Screening crystals of space group R-3 for a target band gap

Which of 10 crystals of space group R-3 has a band gap of 1.632 eV, within 0.100 eV? The candidates were calculated one at a time with PBEsol in GPAW to answer this.

For every candidate, the table below gives the mean atomic mass, which was known beforehand.

\begin{tabular}{lr}
\hline
candidate & mean atomic mass (u) \\
\hline
YScB2S6 & 34.78 \\
Mn3RuTe8 & 107.22 \\
Mn3RuSe8 & 74.80 \\
NiMo6Te8 & 110.35 \\
GaInO3 & 46.51 \\
C & 12.01 \\
Pd2PtTe6 & 130.39 \\
Sr3WO6 & 54.27 \\
Mn3RuS8 & 43.53 \\
Ba2Zr7O16 & 46.77 \\
\hline
\end{tabular}

Since earlier results for crystals of space group R-3 mostly pair a higher mean atomic mass with a smaller band gap, candidates were chosen with this in mind.

The first calculation, for Mn3RuSe8, gives a band gap of 0.000 eV. The value is too low, which points to a crystal with a lower mean atomic mass, and YScB2S6, whose mean atomic mass is 34.78 u, yields 1.612 eV. At 1.612 eV, the result for YScB2S6 meets the target of 1.632 eV, which ends the search after two runs.